The minimum direct gap of crystals that contain arsenic: a screening study

Which of 13 crystals that contain arsenic has a minimum direct gap of 2.2 eV, within 0.1 eV? The minimum direct gap is calculated with HSE06@PBE in GPAW, one candidate at a time. The crystal structures had been relaxed beforehand with PBEsol.

Known values of mean atomic mass for all candidates are given below.

```
candidate   structure  mean atomic mass (u)
NaLaMg4As4       P2/m                    56
Li3As          P6/mmm                    24
KMgAs          P6_3mc                    46
In6AsP5            Cm                    77
Al4AsP3         P-43m                    34
NbAsO4         Pna2_1                    39
Al5As2P3         Imm2                    38
Al2BAs2P         P3m1                    41
In2AsP            R3m                    84
Ca2As2O7         C2/m                    31
Al2BAsN4           Cm                    24
Ga6AsN5          P31m                    47
Al3Ga2As5          C2                    60
```

Among crystals that contain arsenic, those with a higher mean atomic mass have mostly had a smaller minimum direct gap in earlier results, and the search uses this as a guide.

The search starts with In6AsP5, which gives 1.2 eV. With the result too low, the search turns to a lower mean atomic mass. Al3Ga2As5, with 60 u, gives 2.2 eV. The result agrees with the target of 2.2 eV within the tolerance. The search ends with this crystal.